**Locating a crystal with a set minimum direct gap among crystals of two elements**

Among 14 crystals of two elements, a minimum direct gap of 4.05 eV, within 0.20 eV, is sought. Each candidate is calculated in turn with AM05 in ABINIT. Geometries come from a prior relaxation with PBE. Known mean atomic mass of the candidates:

| candidate | structure | mean atomic mass (u) |
|---|---|---|
| Rb2Te | antifluorite | 99.51 |
| ZrO2 | I4_1/amd | 41.07 |
| GeO2 | rutile | 34.88 |
| GeO2 | I4_1/amd | 34.88 |
| GeO2 | P4_12_12 | 34.88 |
| MgF2 | Imma | 20.77 |
| SiO2 | rutile | 20.03 |
| Si9Sn | I-4 | 37.15 |
| MgF2 | rutile | 20.77 |
| K2Te | antifluorite | 68.60 |
| Si3N4 | I-43d | 20.04 |
| Si9Pb | I-4 | 46.00 |
| SiO2 | P6_222 | 20.03 |
| Si3N4 | P6_3/m | 20.04 |

Within crystals of two elements, earlier results show mean atomic mass and minimum direct gap mostly moving in opposite directions, a higher mean atomic mass with a smaller minimum direct gap. This guides the search.

1. The first candidate is SiO2 (P6_222), with a minimum direct gap of 5.82 eV.
2. Too high. Next is a crystal with a higher mean atomic mass: ZrO2, at 41.07 u. It gives 4.06 eV.

That is close enough to the target, and this crystal is the one looked for.